Using UPET at the PET-OMat-S level, I search for the pressure that brings the lattice parameter c of Si2PbC3 (P3m1) to 8.230 Å, with a tolerance of 0.004 Å. Calculations were feasible at 0, 1.5, 3 and 6 GPa and at no other setting.

The initial run at 6 GPa gives a value of 8.167 Å.

At this point my result was too low. It is known that pressure usually shortens the lattice parameters, so the next setting I chose was 1.5 GPa, and it yielded 8.230 Å.

This matches the target of 8.230 Å within the tolerance, so I stopped the search after two runs.